### Matching a target mean nearest-neighbour distance within a set of crystals of four elements

Which of 9 crystals of four elements has a mean nearest-neighbour distance of 2.6032 Å, within 0.0300 Å? To answer this, we run r2SCAN calculations in VASP, one candidate at a time.

For every candidate, the mean atomic mass is already known. The table shows these values.

| candidate | structure | mean atomic mass (u) |
|---|---|---|
| HfTiPb2O6 | Imm2 | 73.7 |
| ZnCdSn2O6 | R3 | 51.1 |
| Zn2Cd2SnTe5 | Cm | 111.2 |
| Cd4Te2SeS | P-42m | 102.0 |
| W2Mo2Si5Ge3 | Pm | 76.5 |
| Li2La2Si3O10 | I4/mmm | 31.5 |
| Be3Cd3SeS5 | P3m1 | 50.3 |
| Sr2MnMoO6 | Fm-3m | 42.2 |
| Ta2NbV3N6 | P-6 | 57.6 |

To choose the next candidate, I rely on earlier results for crystals of four elements: those with a higher mean atomic mass mostly have a larger mean nearest-neighbour distance.

Our first calculation treats ZnCdSn2O6 and gives a mean nearest-neighbour distance of 2.0649 Å.

The value falls short of the target. We therefore try Cd4Te2SeS, which has a higher mean atomic mass of 102.0 u, and obtain 2.6584 Å.

To bring the result down, we look for a crystal with a lower mean atomic mass. W2Mo2Si5Ge3, at 76.5 u, gives 2.5928 Å.

The result falls within the tolerance, so this is the crystal the search is after.